We search 10 crystals that contain bromine for a formation energy of −1.9423 eV/atom, within 0.0600 eV/atom. The calculations use PET-OMAD-S in UPET 0.3.1. One candidate is done at a time.

From earlier calculations, the volume per atom is known for every candidate. It is listed below.

```
candidate                   volume per atom (Å³)
CdBiS2Br (C2/m)                            24.27
CsCdBr3 (cubic perovskite)                 32.98
Cs3YBr6 (Fm-3m)                            44.95
Cu4I3Br (P-43m)                            25.24
CsRbSnIBr5 (Imm2)                          35.84
YTlBr4 (Cmmm)                              37.54
Cs3I2Br (C2/m)                             43.16
Cs3I2Br (P4/mmm)                           43.00
Ag2SeBr6 (Fm-3m)                           26.88
K4PBr (R-3m)                               39.52
```

Among crystals that contain bromine, earlier results link the two properties. When the volume per atom is larger, the formation energy is mostly lower. The choice follows this. The first candidate is Ag2SeBr6. Its formation energy comes out at −0.0716 eV/atom. The last result is too high. So a crystal with a larger volume per atom is next: Cs3I2Br (C2/m), with 43.16 Å³. It gives −1.7333 eV/atom. Too high. Next comes a crystal with a larger volume per atom, Cs3YBr6 (44.95 Å³). Result: −1.9509 eV/atom. This crystal matches the target −1.9423 eV/atom. The search stops after three runs.